This search goes through 9 crystals of space group F-43m that contain oxygen to find one with a maximum zone-centre phonon frequency without LO shift of 797.66 cm⁻¹, within 10.00 cm⁻¹. The maximum zone-centre phonon frequency without LO shift is calculated for one candidate at a time, using PBEsol in the unnamed code.

Earlier calculations give the volume per atom for each candidate:

```
candidate	volume per atom (Å³)
BaCaGaRuO6	11.94
TiNi4SiO8	9.66
SnSiO4	22.37
HfGeO4	25.26
Mg4TiSiO8	9.99
SiGe6O8	15.84
HfSiO4	23.03
HfSnO4	29.42
TiNi4GeO8	9.97
```

The choice is guided by a trend seen in earlier results for crystals of space group F-43m that contain oxygen: the ones with a larger volume per atom mostly have a higher maximum zone-centre phonon frequency without LO shift.

1. We start with HfSnO4, which gives 954.70 cm⁻¹.
2. To bring the value down, we choose a crystal with a smaller volume per atom, namely SnSiO4 (22.37 Å³). The result is 1080.12 cm⁻¹.
3. SnSiO4 does not follow the rule of thumb: its result moved away from the target. So the volume per atom is not everything, and we continue. To bring the value down, we choose a crystal with a smaller volume per atom, namely TiNi4SiO8 (9.66 Å³). The result is 753.06 cm⁻¹.
4. From the last two results, a straight line suggests a volume per atom of about 11.39 Å³. Among the remaining crystals, BaCaGaRuO6 with 11.94 Å³ is closest. It gives 790.26 cm⁻¹.

This crystal meets the target of 797.66 cm⁻¹ within the tolerance, and the search ends.